Which of 8 films with (0001) faces has a work function of 4.47 eV, within 0.05 eV? The work function is calculated for one candidate at a time with PBE+D3(BJ) in CP2K.

The table below summarises the mean nearest-neighbour distance for each candidate, taken from earlier calculations.

| candidate | crystal structure | film | mean nearest-neighbour distance (Å) |
|---|---|---|---|
| BaSn3(0001) | P6_3/mmc | 5.4 Å | 3.27 |
| Rb(0001) | – | 8 Å, Rb at the surface | 4.67 |
| La2Al3In3(0001) | – | 9 Å, In at the surface | 2.96 |
| Te(0001) | P3_121 | 9.9 Å | 2.85 |
| LaAl3(0001) | – | 9 Å, Al at the surface | 2.86 |
| Cs(0001) | – | 8 Å, Cs at the surface | 4.67 |
| K(0001) | – | 8 Å, K at the surface | 4.67 |
| Na(0001) | – | 8 Å, Na at the surface | 3.64 |

A guide for the search comes from earlier results for films with (0001) faces. Within this group, a larger mean nearest-neighbour distance mostly goes with a smaller work function. The first candidate is Na(0001), with a work function of 2.50 eV. The value is too low, so the search turns to a smaller mean nearest-neighbour distance: Te(0001), at 2.85 Å, gives 4.46 eV. The result matches the target of 4.47 eV within the tolerance, and this crystal is the one sought. The search ends after two runs.